At which strain along [1-100] under uniaxial stress does the transverse strain of TaWMo2C4 (P-6m2) come to 0.6 %, within 0.1 %? I answered this with PET-OMat-S calculations in UPET 0.3.1. The settings are limited to -3, -1.5, +1.5 and +3 %, so any run has to use one of them.

I started at -3 %, which gave 1.2 %. At this point the result was too high. It is known that a crystal that is stretched in one direction usually shrinks across it, and that told me which side to search on. The next setting was +1.5 %, with a result of -0.6 %.

A straight line through the last two runs reaches the target at about -1.5 %. The nearest setting available is -1.5 %, and it gave 0.6 %. Since this lies within the tolerance, no further runs were needed. The search took three runs in total.